The question addressed is at which pressure the transverse speed of sound of Si (diamond) reaches 4.643 km/s, within 0.009 km/s. This is answered by PET-OMAD-S calculations in UPET 0.3.1. Runs are possible at 0, 2, 4, 6 and 8 GPa and at no other settings.

A first run was made at 0 GPa, giving 4.671 km/s. The first run used an extreme setting and gave too high a value. The search can therefore proceed in one direction only, and 2 GPa is selected next. The result is 4.626 km/s. The search is concluded without a suitable setting being found. The target, 4.643 km/s, falls between the results for 0 GPa and 2 GPa, but both lie outside the tolerance. The best result is 4.626 km/s, obtained with 2 GPa, and the target would be reached at about 1.2 GPa by linear interpolation.